Mean nearest-neighbour distance of BeO (P4_2/mnm) as a function of biaxial strain in the (100) plane

The search described here concerns the biaxial strain in the (100) plane at which the mean nearest-neighbour distance of BeO (P4_2/mnm) attains 1.6444 Å, allowing a deviation of 0.0020 Å. It relies on calculations with PBEsol, run in Quantum ESPRESSO. The set of permitted settings comprises 0, +1, +2 and +3 % and nothing beyond these.

A first calculation is carried out at 0 % and returns 1.6141 Å.

It is known that stretching a crystal usually moves its atoms apart. As the value at this stage is too low, the search proceeds to +1 %, which gives 1.6238 Å.

A linear estimate based on the last two results places the target near +3.1 %. The run is therefore made at +3 %, the closest available setting, and yields 1.6444 Å.

The target is thereby reached within the tolerance, and the search closes after three runs.